# Finding the biaxial strain in the (001) plane that gives Si2GeN4 (Cc) a chosen minimum direct gap

We want the biaxial strain in the (001) plane that brings the minimum direct gap of Si2GeN4 (Cc) to 5.09 eV, to within 0.01 eV. Calculations with HSE06@PBE in GPAW 26.7.0 are used to find it. The relaxation of the structures was carried out with PBEsol, before the calculations reported here. In this workflow the setting can take the values -2.25, -1.5, -0.75 and 0 % and nothing in between.

The first run, at -0.75 %, gives 5.18 eV. This is above the target, and one run does not show which way to go, so a second run is made at -2.25 %. It gives 5.24 eV. The last step went the wrong way, so the next run is at 0 %, on the other side. It gives 5.09 eV. With that, the target is reached within the tolerance and the workflow stops.